Among 11 crystals that contain sulfur, I looked for one with a volume per atom of 21.6 Å³ to within 0.4 Å³. The calculations were done with r2SCAN in VASP 6.6.1, one candidate at a time.

Here are the candidates with their mean atomic masses, which are known in advance:

| candidate | structure | mean atomic mass (u) |
|---|---|---|
| In5PS4Cl2 | Amm2 | 67.02 |
| TiS2 | P4_2/nmc | 37.33 |
| ScCuS2 | R-3m | 43.16 |
| ZnHgTeS | Pmm2 | 106.41 |
| ZnCu2GeS4 | I-42m | 49.17 |
| In2Cu2TeS3 | C2 | 72.56 |
| Pb8Se5S3 | Pmm2 | 134.29 |
| Ge2SeS | P4/nmm | 64.07 |
| Ge4SeS3 | C2/m | 58.21 |
| CdPb3S4 | Pmmm | 107.78 |
| GaAsS4 | I-4 | 45.48 |

Earlier results for crystals that contain sulfur show that those with a higher mean atomic mass mostly have a larger volume per atom, so I used that to guide the choice.

I started with Pb8Se5S3, which gave 28.4 Å³.

Since the result is above the target, I moved to a lower mean atomic mass and took In5PS4Cl2 (67.02 u), which gave 28.3 Å³.

The result lies above the target. The next candidate was TiS2, with a lower mean atomic mass of 37.33 u, and it gave 18.3 Å³.

Drawing a straight line through the last two results, the target should lie near a mean atomic mass of 47.13 u. The closest remaining candidate is GaAsS4 (45.48 u), which gave 24.1 Å³.

A straight line through the last two results puts the target at a mean atomic mass of about 41.97 u. Of the candidates left, ScCuS2 comes nearest, at 43.16 u, and it gave 21.8 Å³.

Since that is close enough to 21.6 Å³, this crystal is the one the search was meant to find, and the search ends after five runs.